For Zn3SeS2 (P3m1), the biaxial strain in the (0001) plane is varied until the volume per atom is within 0.05 Å³ of 20.89 Å³. All runs use Stillinger-Weber in LAMMPS 22 Jul 2025. Calculations are available only at -1.5, 0, +1.5 and +3 %.

A first calculation at -1.5 % gives 20.53 Å³. +1.5 % is chosen next. The value so far is too low, and stretching a crystal usually gives it more volume. The run with +1.5 % gives 21.22 Å³. A linear estimate based on the last two runs gives +0.1 %. The closest available setting is 0 %. It yields 20.87 Å³. This is within the tolerance, and the search ends.